Here's a search through 11 crystals of space group Pm for a Debye temperature of 294.8 K (tolerance 10.0 K). Each Debye temperature is a SevenNet-0 calculation in SevenNet 0.13.0, done one candidate at a time. The mean atomic mass is already known for every candidate:

| candidate | mean atomic mass (u) |
|---|---|
| Ni3PtSi2Ge2 | 71.57 |
| CuAg2Sn | 99.50 |
| Mg2AlGaIn2O8 | 35.92 |
| NiPd2PtSi4 | 72.37 |
| Si2GeSnO8 | 31.29 |
| Zr3WSi2Ge2 | 82.37 |
| Lu2SiGeO7 | 51.15 |
| PtIrSiGe | 122.00 |
| NiPtIr2Ge4 | 116.09 |
| Ni8Si3Ge5 | 57.31 |
| Mg3Cu5O8 | 32.41 |

Earlier results for crystals of space group Pm show that a higher mean atomic mass mostly goes with a lower Debye temperature, so that's a useful guide for picking the next candidate.

First up: NiPd2PtSi4, with a Debye temperature of 273.9 K. That's too low, so next is a crystal with a lower mean atomic mass: Ni8Si3Ge5, at 57.31 u. It gives 300.2 K. This one meets the target of 294.8 K, so the search ends here after two runs.